Out of 10 crystals of space group R3m, I wanted one whose bulk modulus came to 219.28 GPa within 7.00 GPa. I ran PBEsol calculations in Quantum ESPRESSO 7.5, one candidate after another.

The volume per atom of each candidate was already known from earlier calculations:

```
candidate  volume per atom (Å³)
ScGaN2                     12.8
GaTlAsP                    24.8
Al2AsP                     21.6
ZnAlAsSe                   22.6
Al2O3                       9.1
ZnBeS2                     16.7
Rb2IBrO6                   17.9
SrAsH                      21.4
CdGeN2                     13.5
ScAl2InN4                  10.1
```

Among crystals of space group R3m, earlier results showed volume per atom and bulk modulus mostly moving in opposite directions: a larger volume per atom usually meant a lower bulk modulus. This guided the choice.

The search began with SrAsH, for which I got 37.06 GPa.

That was too low, so I took a crystal with a smaller volume per atom next: Al2O3, with a volume per atom of 9.1 Å³. It gave 222.94 GPa.

With this crystal inside the tolerance, the search was complete after two runs.